The question here is which of 9 crystals of space group Cm has a density of states near the Fermi level of 0.936 states/eV per atom, within 0.030 states/eV per atom. The density of states near the Fermi level is calculated with LDA in Quantum ESPRESSO 7.5, one candidate at a time. Earlier calculations provide the mean nearest-neighbour distance of each candidate, and we list these values here.

```
candidate,mean nearest-neighbour distance (Å)
TaNb3C2N2,2.08
Ti3Cr3S,2.27
Pt5Mo,2.70
V2CoSe2S2,2.29
Ru5Mo,2.62
Pt2TeSeS2,2.45
Fe2NiPdPt2,2.59
Rh5Mo,2.63
Zr3HfC2N2,2.27
```

The choice is guided by a trend seen in earlier results for crystals of space group Cm: a larger mean nearest-neighbour distance mostly comes with a higher density of states near the Fermi level. For Zr3HfC2N2, the first candidate, the result is 0.249 states/eV per atom. The result is too low. Following the rule of thumb, we pick Pt5Mo, which has a larger mean nearest-neighbour distance of 2.70 Å, and obtain 0.974 states/eV per atom. From a linear estimate based on the last two candidates, a mean nearest-neighbour distance of about 2.68 Å should meet the target. The nearest remaining crystal is Rh5Mo, with 2.63 Å, and its result is 1.068 states/eV per atom. Contrary to the rule of thumb, Rh5Mo takes us further from the target. The mean nearest-neighbour distance alone does not decide the outcome. Since the result is too high, we move to Fe2NiPdPt2, whose mean nearest-neighbour distance of 2.59 Å is smaller. Its result is 0.929 states/eV per atom. It matches the target of 0.936 states/eV per atom, and the search stops with this crystal.